This search targets a density of states near the Fermi level of 0.60 states/eV per atom, within 0.05 states/eV per atom, among 13 crystals that contain thorium. Each candidate is calculated separately with r2SCAN in the unnamed code. For each candidate, the mean nearest-neighbour distance is known from earlier calculations and is listed below.

```
candidate	structure	mean nearest-neighbour distance (Å)
ThSn	CsCl type	3.360
Th3Na	Cu3Au type	3.560
ThCu2Pb2	P4/nmm	2.751
ThCu2Ge2	P4/nmm	2.577
ThIr	Cmcm	2.900
ThCu2Si2	P4/nmm	2.543
ThGe2	I4_1/amd	2.733
ThMg2	cubic Laves	3.197
ThPb2	P4/nmm	3.244
ThCu2Sn2	P4/nmm	2.715
ThRhSi3	I4mm	2.522
ThPt2Ge2	I4/mmm	2.659
ThCd3	P6_3/mmc	3.112
```

Guided by earlier results for crystals that contain thorium, in which the density of states near the Fermi level is mostly higher where the mean nearest-neighbour distance is larger, the search proceeds accordingly.

We start with ThSn, which gives 1.62 states/eV per atom. The result exceeds the target. We turn to ThCu2Ge2, whose mean nearest-neighbour distance is smaller at 2.577 Å, and obtain 0.26 states/eV per atom. A straight line through the last two results puts the target at a mean nearest-neighbour distance of about 2.773 Å. Of the remaining candidates, ThCu2Pb2 comes nearest (2.751 Å) and gives 0.31 states/eV per atom. This is too low, so a crystal with a larger mean nearest-neighbour distance follows: ThIr, with 2.900 Å. It gives 0.56 states/eV per atom. No further candidates need to be examined, since this crystal meets the tolerance.